C (diamond): the biaxial strain in the (111) plane is sought at which the band gap equals 5.423 eV within 0.005 eV. Runs use HSE06 in Quantum ESPRESSO 7.5. The calculations use structures relaxed earlier with r2SCAN. Runs are available only at -2.4, -1.2, 0, +1.2 and +2.4 %.

The search begins at 0 %, with a result of 5.371 eV. Below target, direction not yet known. A second run at +1.2 % yields 5.302 eV. The last two runs, joined by a straight line, put the target near −0.9 %. The run at −1.2 %, the closest setting available, gives 5.413 eV. The step was in the right direction but too small. At −2.4 %, further along, the result is 5.425 eV. The target was 5.423 eV. This result is within tolerance, and the search stops here. Exactly 5.423 eV corresponds, by interpolation, to about −2.20 %.